The question here is which of 12 crystals that contain barium reaches a mean nearest-neighbour distance of 2.7265 Å, give or take 0.0300 Å. We calculated the mean nearest-neighbour distance one candidate at a time, using r2SCAN+rVV10 in the unnamed plane-wave code.

We already have the mean atomic mass for all candidates. It is given in the following table.

```
candidate,mean atomic mass (u)
Ba2N (R-3m),96.2
BaCo2O3 (Cmmm),50.5
BaNi3O4 (Cmmm),47.2
BaHf2PbO6 (P4/mmm),79.8
Ba2NbInO6 (P4/mmm),57.8
Ba2CuO3 (Immm),64.4
BaZrO3 (cubic perovskite),55.3
Ba4TaNbAl2O12 (I4/mmm),53.5
BaSrHfSnO6 (Pmmm),61.8
BaPbO2 (R-3m),94.1
BaCaNCl (R3m),56.7
BaSrCu6O8 (Immm),45.9
```

Earlier results for crystals that contain barium show that those with a higher mean atomic mass mostly have a larger mean nearest-neighbour distance. We used this to guide which candidate to try.

For Ba4TaNbAl2O12, our first candidate, we get a mean nearest-neighbour distance of 2.1280 Å. That falls short of the target. Moving to a higher mean atomic mass, we tried Ba2N at 96.2 u, which gives 2.7387 Å. This crystal fits the target of 2.7265 Å, and the search ends after two runs.